## A wanted ionisation energy among films that contain nitrogen: work so far

The task is to find, among 8 films that contain nitrogen, a crystal whose ionisation energy is 5.163 eV to within 0.090 eV. Each candidate is calculated separately using VASP with r2SCAN.

The table below gives the mean nearest-neighbour distance of each candidate, as known from earlier calculations.

```
candidate	crystal structure	film	mean nearest-neighbour distance (Å)
Sr4CoCuN4(100)	C2/m	12.4 Å	2.09
SiGeN2O(010)	Cc	8.5 Å	1.68
Sc3In2N5(010)	Immm	6.8 Å	2.24
GaInAsN(11-20)	R3m	3.6 Å	2.09
CuPN2(110)	I-42d	6.2 Å	1.70
Al2GaN3(11-20)	P-3m1	5.8 Å	1.91
InN(10-10)	wurtzite	9.2 Å	2.10
TaNO(001)	C2/m	19.2 Å	1.94
```

I used a trend from earlier results for films that contain nitrogen. Those with a larger mean nearest-neighbour distance mostly have a lower ionisation energy. The first calculation, for GaInAsN(11-20), gives 5.456 eV. The value is above the target. I therefore chose InN(10-10), with its larger mean nearest-neighbour distance of 2.10 Å, and got 5.217 eV. This crystal meets the target of 5.163 eV, and I stopped the search here.